This search varies the strain along [0001] under uniaxial stress for BaSi2 (CdI2 type). The target is a mean nearest-neighbour distance of 2.7382 Å, give or take 0.0010 Å. The calculations use r2SCAN in the unnamed plane-wave code. We can run at -2.4, -1.2, 0, +1.2 and +2.4 %. No other settings are possible.

We start at 0 %. The result is 2.7327 Å. So far the result is too low. Since stretching a crystal usually moves its atoms apart, the next run uses +1.2 %. The result is 2.7380 Å. The target of 2.7382 Å is reached at +1.2 %, where the value is 2.7380 Å.